**Minimum direct gap of AlInCu2O4 (P-3m1) as a function of biaxial strain in the (10-10) plane**

Which biaxial strain in the (10-10) plane gives AlInCu2O4 (P-3m1) a minimum direct gap of 1.516 eV, within 0.020 eV? This is found by calculation, with PBE+D3+SOC in SIESTA 5.4.2. Relaxation of the structures was done first, with PBEsol. The available settings are -1.5, 0, +1.5 and +3 %, and no others.

Starting at 0 %, the value comes out at 1.366 eV. That is too low, and one run does not show which way to go. A second run at −1.5 % gives 1.503 eV. This is close enough, and the search ends.